Goal: find the pressure at which the mean nearest-neighbour distance of Cd3Pb3B2C2 (P-6m2) is 2.3836 Å, give or take 0.0070 Å. The calculations are done with PBE in VASP. Only a fixed set of settings is available for runs, namely 0, 4, 8, 12 and 16 GPa.

We start at 0 GPa and get 2.4296 Å.

So far the result is too high. The physics helps here: pressure usually brings the atoms closer together. Following that, we go to 4 GPa, which gives 2.3829 Å.

This is close enough to the target of 2.3836 Å, which ends the search after two runs.